The aim is to find the strain along [010] under uniaxial stress at which Al3CoIr2 (C2/m) has a volume per atom of 13.127 Å³, within 0.005 Å³. Each run is a SevenNet-0 calculation in SevenNet 0.13.0. No settings other than -2.4, -1.2, 0, +1.2 and +2.4 % can be run.

Run 1, at 0 %: 13.147 Å³.

The current value is too high. Since stretching a crystal usually gives it more volume, the next run uses -2.4 %, which gives 13.101 Å³.

A linear estimate from the last two runs puts the target near -1.0 %. The next run is at -1.2 %, the closest setting available, and gives 13.124 Å³.

This is within the tolerance, and the search ends after three runs.